Sought is a crystal among 15 crystals of space group R-3m whose band gap is 0.875 eV (within 0.200 eV). Candidates are calculated one after the other with r2SCAN, using VASP. The formation energy of each candidate, known from earlier calculations, is listed in the table below.

| candidate | formation energy (eV/atom) |
|---|---|
| Cs4Ni3HgF12 | −2.515 |
| MgZn3O4 | −1.928 |
| Li4ZnP2 | −0.680 |
| LiNbN2 | −1.164 |
| Zr3Ge3N8 | −0.779 |
| LiN3 | −0.218 |
| ScAl2SiNO | −1.440 |
| Mg3ZnSi2O8 | −2.862 |
| KScS2 | −2.042 |
| CoCu5S8 | −0.208 |
| CuAsF4 | −1.578 |
| RbTe2Se6 | −0.069 |
| CsBiTe2 | −0.736 |
| KSn2As2 | −0.360 |
| GaP | −0.372 |

For crystals of space group R-3m, earlier results indicate that the band gap is mostly smaller when the formation energy is higher. This trend was applied when selecting candidates.

The first candidate is Li4ZnP2, for which 1.109 eV is obtained. The value lies above the target, and a candidate with a higher formation energy is taken: GaP (−0.372 eV/atom), which gives 1.022 eV. The search is complete at this point. The crystal sought is this one, found after two runs.